Sought: a crystal, out of 12 crystals that contain nitrogen, whose density is within 0.60 g/cm³ of 2.74 g/cm³. Method: RPBE+D3(BJ). Program: VASP 6.6.1. One candidate per run. The mean atomic mass of each candidate is already known:

```
candidate          mean atomic mass (u)
Hf2N (P-6m2)                     123.66
AlN (rock salt)                   20.49
Nb2N (P-3m1)                      66.61
BN (P6_3/mmc)                     12.41
TaN (NiAs type)                   97.48
BN (wurtzite)                     12.41
Ta2N (CdI2 type)                 125.30
AlN (zinc blende)                 20.49
BN (R3m)                          12.41
TaN (WC type)                     97.48
TaN (rock salt)                   97.48
GaN (zinc blende)                 41.87
```

Earlier results for crystals that contain nitrogen show that those with a higher mean atomic mass mostly have a higher density. This guides the choice of candidates. Starting with AlN (rock salt) gives 4.47 g/cm³. This is too high, so a crystal with a lower mean atomic mass is next: BN (P6_3/mmc), with a mean atomic mass of 12.41 u. It gives 2.50 g/cm³. This is within the tolerance of the target, so this crystal is the one sought.